Which of the crystals of space group C2 that contain arsenic has the formation energy we are after

Here is the search for a formation energy of -0.360 eV/atom, within 0.030 eV/atom, among 15 crystals of space group C2 that contain arsenic. Each candidate was calculated in turn with PBE in VASP 6.6.1.

The table below collects the volume per atom of the candidates from earlier calculations.

```
candidate       volume per atom (Å³)
CsVAs2Te7                       42.9
Ta3NbAs3P                       17.2
Ga5Sb2As3                       26.1
In4SbAsP2                       29.6
Nb4AsN3                         12.8
Al3SbAs2O12                     15.2
Ga4In4Sb3As3P2                  28.1
Al5In3As2P6                     23.4
Nb4AsP3                         16.4
V3Co3AsP                        12.3
AlGa5Sb4As2                     27.8
AlIn7As2P6                      26.4
Al2B3As5                        17.4
Nb4As3P                         17.3
Ga2In2As3P                      25.7
```

To choose, I relied on what earlier results show for crystals of space group C2 that contain arsenic: where the volume per atom is larger, the formation energy is mostly higher too.

The first candidate was CsVAs2Te7, and its formation energy came out as -0.171 eV/atom.

Since the result was too high, I moved to a crystal with a smaller volume per atom, In4SbAsP2 (29.6 Å³), and got -0.179 eV/atom.

To bring the value down, I chose AlIn7As2P6, with a smaller volume per atom of 26.4 Å³, and it gave -0.274 eV/atom.

A straight line through the last two results puts the target at a volume per atom of about 23.5 Å³. Of the candidates left, Al5In3As2P6 comes nearest (23.4 Å³), and it gave -0.442 eV/atom.

Going by a straight line through the last two results, a volume per atom of about 24.9 Å³ should hit the target. That made Ga2In2As3P, with 25.7 Å³, the next choice, and it gave -0.291 eV/atom.

Unfortunately, the search ended without finding it. What the results and the search rule point to is a volume per atom between 23.4 Å³ and 25.7 Å³, and there is no untested candidate left in that range. The closest value was that of Ga2In2As3P, at -0.291 eV/atom.